Task: which of 9 elemental crystals has an elastic constant C12 of 242.6 GPa, within 8.0 GPa? We calculate the elastic constant C12 with PBE in Quantum ESPRESSO 7.5, one candidate at a time.

Here is the volume per atom for each candidate, taken from earlier calculations.

| candidate | structure | volume per atom (Å³) |
|---|---|---|
| Cd | fcc | 22.967 |
| Pm | fcc | 34.129 |
| Pb | fcc | 32.017 |
| V | bcc | 13.462 |
| Sn | Pm-3m | 29.384 |
| Mn | bcc | 10.959 |
| Co | Fd-3m | 11.456 |
| Au | I4/mmm | 17.924 |
| Tc | fcc | 14.483 |

This rule holds for elemental crystals in earlier results: if the volume per atom is larger, the elastic constant C12 is mostly lower. It guides the search. The first candidate is Au. The calculation gives 121.7 GPa. The result is too low. Next comes a crystal with a smaller volume per atom. We take Co (11.456 Å³) and get 145.8 GPa. This is too low. So we pick a crystal with a smaller volume per atom: Mn, with 10.959 Å³. It gives 243.6 GPa. So this crystal is the one we wanted. We stop.